This run series determines the biaxial strain in the (0001) plane at which the minimum direct gap of SiC (P-6m2) reaches 1.698 eV, within 0.020 eV. Each run is a rev-vdW-DF2 calculation in VASP 6.6.1. The available settings are limited to 0, +1.2, +2.4 and +3.6 %.

Run one uses 0 %. It yields 1.821 eV. With +1.2 %, the second run gives 1.708 eV. It is chosen because the first run, made at the end of the range, gave a value that is too high. Only one side of the range was left to search. This meets the tolerance. The workflow ends the search.